The question is which of 9 crystals of space group P-3m1 has a density of 5.37 g/cm³, within 0.10 g/cm³. We calculate the density with r2SCAN+rVV10 in VASP 6.6.1, one candidate at a time. What we already know for every candidate is the mean atomic mass, listed here.

<table>
<tr><th>candidate</th><th>mean atomic mass (u)</th></tr>
<tr><td>TiPtS4</td><td>61.86</td></tr>
<tr><td>WTeSe</td><td>130.14</td></tr>
<tr><td>TiSnS4</td><td>49.14</td></tr>
<tr><td>Ga4GeTe6S</td><td>95.77</td></tr>
<tr><td>Hf2TiSe4S2</td><td>87.21</td></tr>
<tr><td>GeSnS4</td><td>53.26</td></tr>
<tr><td>Sc2CCl2</td><td>34.56</td></tr>
<tr><td>Cs2PtC2</td><td>96.98</td></tr>
<tr><td>HfSnSe4</td><td>102.18</td></tr>
</table>

For crystals of space group P-3m1, the mean atomic mass and the density have mostly risen together in earlier results: a higher mean atomic mass, a higher density. That tells us where to look next.

The first candidate is Cs2PtC2, which gives 5.63 g/cm³. The result is above the target, so we pick a crystal with a lower mean atomic mass, namely Ga4GeTe6S at 95.77 u, and get 6.09 g/cm³. The rule of thumb doesn't hold for Ga4GeTe6S: the result got further from the target, so other things matter besides the mean atomic mass. We're over the target, so the next candidate should have a lower mean atomic mass. Hf2TiSe4S2 has 87.21 u, and it comes out at 6.25 g/cm³. Against what the rule of thumb suggests, Hf2TiSe4S2 takes us further from the target, which shows the mean atomic mass isn't the whole story. Since that's too high, we look for a lower mean atomic mass. For TiPtS4 the mean atomic mass is 61.86 u, and the result is 5.32 g/cm³. That is within the tolerance, so this crystal is the one we were looking for, found after four runs.